Adjustment of strain along [1-100] under uniaxial stress toward a set mean nearest-neighbour distance for GaIn3Te2Se2 (P3m1)

The target was a mean nearest-neighbour distance of 2.6793 Å for GaIn3Te2Se2 (P3m1), within 0.0010 Å, reached by varying the strain along [1-100] under uniaxial stress. The calculations used PBE+D3(BJ) in the unnamed code. Runs were possible only at -4.5, -3, -1.5 and 0 %.

The first run, at 0 %, gave 2.6991 Å. The value so far was too high. Since stretching a crystal usually moves its atoms apart, the next run used −3 %, which gave 2.6852 Å.

A linear estimate from the last two runs put the target near −4.3 %. The run at −4.5 %, the closest setting available, gave 2.6794 Å. This was close enough to 2.6793 Å to end the search. In total it took three runs.